Which of 14 crystals of three elements has a longitudinal speed of sound of 2.22 km/s, within 0.20 km/s? To answer this, the longitudinal speed of sound is calculated candidate by candidate at the revPBE level using GPAW 26.7.0.

The table below lists the previously known mean atomic mass of each candidate.

```json
[
  {"candidate": "GaAlP2 (P3m1)", "mean atomic mass (u)": 40},
  {"candidate": "CsPbI3 (cubic perovskite)", "mean atomic mass (u)": 144},
  {"candidate": "InAlSb2 (P-4m2)", "mean atomic mass (u)": 96},
  {"candidate": "RbPbI3 (cubic perovskite)", "mean atomic mass (u)": 135},
  {"candidate": "LiZnP (half-Heusler)", "mean atomic mass (u)": 34},
  {"candidate": "YPtBi (half-Heusler)", "mean atomic mass (u)": 164},
  {"candidate": "Al2SbAs (P-4m2)", "mean atomic mass (u)": 63},
  {"candidate": "GaAlN2 (P-4m2)", "mean atomic mass (u)": 31},
  {"candidate": "Al2SbAs (P3m1)", "mean atomic mass (u)": 63},
  {"candidate": "GaBP2 (P3m1)", "mean atomic mass (u)": 36},
  {"candidate": "LiZnAs (half-Heusler)", "mean atomic mass (u)": 49},
  {"candidate": "VAlFe2 (Heusler)", "mean atomic mass (u)": 47},
  {"candidate": "GaAlAs2 (P3m1)", "mean atomic mass (u)": 62},
  {"candidate": "Mg4GeSn (P4/mmm)", "mean atomic mass (u)": 48}
]
```

Earlier results for crystals of three elements indicate that those with a higher mean atomic mass mostly have a lower longitudinal speed of sound, and this trend guides the choice of candidates.

1. For the first candidate, GaAlAs2, the calculated longitudinal speed of sound is 5.16 km/s.
2. With the value too high, a higher mean atomic mass is sought, and CsPbI3 (144 u) is selected. It returns 2.18 km/s.

The result for CsPbI3, 2.18 km/s, meets the target, completing the search after two runs.